Here is the question. At which pressure does the mean nearest-neighbour distance of Ta3AlCo8 (R3m) reach 2.4751 Å, within 0.0020 Å? We answer it with PBE calculations in VASP. There are runs at 0, 5, 10 and 15 GPa. Those are the only settings we can use.

At 10 GPa, the first run gives 2.4409 Å. Right now we are too low. From physics, pressure usually brings the atoms closer together. So the next run should use 5 GPa. That run gives 2.4564 Å. A linear estimate from the last two points puts the target near -1.0 GPa. We run at 0 GPa, the closest available setting. That gives 2.4737 Å. That result falls inside the tolerance. The search ends here, with three runs in total.